Determination of the thickness of a film with (110) faces at which CdO (zinc blende) attains a target electron affinity

For CdO (zinc blende), the thickness of a film with (110) faces giving an electron affinity of 4.570 eV, with a tolerance of 0.004 eV, was searched for. The calculations were carried out at the PBE+D3 level using SIESTA. The accessible settings are restricted to 3.6, 5.4, 7.2 and 9 Å, and no runs are possible at any other value.

The first run, at 9 Å, gave 4.976 eV. A value above the target was obtained in the first run, which used a setting at one end of the range. The search is therefore continued on the one remaining side, with 7.2 Å. The result is 4.928 eV.

The previous change proved too small. Proceeding in the same direction, a run at 5.4 Å was carried out and yielded 4.580 eV. The last step went in the right direction but not far enough. The next run was therefore made further on, at 3.6 Å, and gave 4.570 eV. The target of 4.570 eV is thus met within the tolerance, and the search is ended after four runs.